One of 12 crystals of space group P6_3/mmc that contain carbon is wanted with an elastic constant C44 of 161 GPa, within 5 GPa. Candidates are calculated one at a time with PBEsol, using the unnamed code.

Earlier calculations already provide the volume per atom of each candidate, listed in the table below.

| candidate | volume per atom (Å³) |
|---|---|
| Zr2GaC | 16.6 |
| Zr2RuC | 15.2 |
| Nb3AlC2 | 13.2 |
| Zr2AlC | 17.0 |
| Nb3Al3C5 | 11.1 |
| Zr2TlC | 18.1 |
| Al2GeC | 13.1 |
| Zr2HfC | 17.9 |
| TiAlMo2C2 | 11.9 |
| C | 5.6 |
| Hf2GaC | 15.9 |
| Zr2InC | 17.9 |

Among crystals of space group P6_3/mmc that contain carbon, the volume per atom and the elastic constant C44 tend to move in opposite directions in earlier results, so a larger volume per atom points to a lower elastic constant C44. This helps decide where to look.

First in line is Zr2HfC, with a calculated elastic constant C44 of 60 GPa. The value lies below the target. A smaller volume per atom is needed, and Zr2RuC, with 15.2 Å³, gives 61 GPa. Since the value is below the target, the search moves to a crystal with a smaller volume per atom, namely Nb3Al3C5 (11.1 Å³), which gives 185 GPa. On a linear estimate from the last two results, the target lies at a volume per atom near 11.9 Å³. TiAlMo2C2, with 11.9 Å³, is the closest of the remaining crystals and gives 163 GPa. The result sits close enough to the target to settle the matter, and the search ends with this crystal after four runs.